At which share of Si replaced by Sn does VCoSi (half-Heusler) reach a mean nearest-neighbour distance of 2.42 Å, within 0.01 Å? This is determined by calculations with PBE in VASP 6.6.1. The data set contains runs at 0, 25, 50, 75 and 100 % and at no other settings.

A first calculation at 75 % gives 2.44 Å.

Above target, direction unknown. Next run at 100 %: 2.51 Å.

Since the last step went the wrong way, 50 % is tried on the other side. Result: 2.41 Å.

This value meets the target within the tolerance, and the search is finished after three runs.

The interpolated setting for exactly 2.42 Å is about 58.3 %.